We look among 10 crystals that contain tungsten for one whose volume per atom is 14.208 Å³, to within 0.200 Å³. Each candidate is calculated separately with PBEsol in VASP.

Each candidate with its mean atomic mass, which we already have:

| candidate | structure | mean atomic mass (u) |
|---|---|---|
| HfWO4 | I-4m2 | 71.05 |
| WTeO6 | P4cc | 50.93 |
| WSi3C4 | P-43m | 39.52 |
| Zr3NbW2N6 | Cm | 68.19 |
| Al2W3 | C2/m | 121.10 |
| W3Mo | Cmmm | 161.87 |
| TaCr2WP4 | Amm2 | 74.08 |
| ZrWC | P3m1 | 95.69 |
| TaIrWMo | F-43m | 163.24 |
| HfTiW2O10 | Pmm2 | 53.86 |

For crystals that contain tungsten, earlier results point one way: a higher mean atomic mass mostly comes with a larger volume per atom. The choice of candidate follows this.

1. The first run, for TaIrWMo, gives 15.641 Å³.
2. Too high, so we go to a lower mean atomic mass: Al2W3 (121.10 u), which gives 15.304 Å³.
3. Since that is too high, we pick a crystal with a lower mean atomic mass, namely ZrWC at 95.69 u. It gives 14.132 Å³.

So this is the crystal we were looking for.